This search looks for the strain along [110] under uniaxial stress that brings the transverse strain of BaSrHf2O6 (P4/mmm) to 0.51 % within 0.05 %, using UPET with PET-OMat-S. Calculations are possible at -2.4, -1.2, +1.2 and +2.4 %, and at no other settings.

To begin, we calculate at +2.4 %. The result is -0.56 %. The result so far is too low. Since a crystal that is stretched in one direction usually shrinks across it, the next run moves to -1.2 %, which gives 0.26 %. From the last two runs, a linear estimate lands at about -2.3 %. The closest setting we have is -2.4 %. There the value is 0.50 %. This meets the target within the tolerance. The search took three runs in total.